## Finding a crystal with a given effective electron mass among crystals of four elements

Which of 11 crystals of four elements has an effective electron mass of 1.18 mₑ, within 0.04 mₑ? We calculate the effective electron mass for one candidate at a time, with PBEsol in FLEUR. PBE provides the relaxed structures. The calculations here start from them. We already know the minimum direct gap of every candidate from earlier calculations. Here they are.

<table>
<tr><th>candidate</th><th>minimum direct gap (eV)</th></tr>
<tr><td>Mg2TaAlO6 (P4/mmm)</td><td>2.506</td></tr>
<tr><td>LaScAl2O6 (R32)</td><td>3.801</td></tr>
<tr><td>AlGaAg2O4 (P-3m1)</td><td>2.022</td></tr>
<tr><td>AlGaInN3 (P3m1)</td><td>1.720</td></tr>
<tr><td>CsPbI2Cl (Pmmm)</td><td>2.352</td></tr>
<tr><td>KLi2AuO2 (I4mm)</td><td>3.134</td></tr>
<tr><td>TaNbAg2O6 (R-3)</td><td>1.582</td></tr>
<tr><td>AlGaAg2Se4 (I-4)</td><td>0.541</td></tr>
<tr><td>ScTaGe2O6 (Fm-3m)</td><td>1.580</td></tr>
<tr><td>SrMgZnN2 (P2/c)</td><td>1.003</td></tr>
<tr><td>Al2GaInO6 (R3)</td><td>3.040</td></tr>
</table>

Earlier data on crystals of four elements show a trend. Those with a larger minimum direct gap mostly also have a larger effective electron mass. We let this trend guide the search. We start with TaNbAg2O6. The result is 0.44 mₑ. We need a higher value, so we move to a larger minimum direct gap. Al2GaInO6 has 3.040 eV and gives 0.29 mₑ. The rule of thumb fails for Al2GaInO6. Its value moves the wrong way. The minimum direct gap explains only part of the trend. The search continues. We need a higher value, so we move to a larger minimum direct gap. LaScAl2O6 has 3.801 eV and gives 2.09 mₑ. The last two results give a linear estimate: a minimum direct gap of about 3.416 eV. We take KLi2AuO2, at 3.134 eV, as the nearest remaining candidate. It gives 1.16 mₑ. This is within the tolerance of the target, and the search stops after four runs.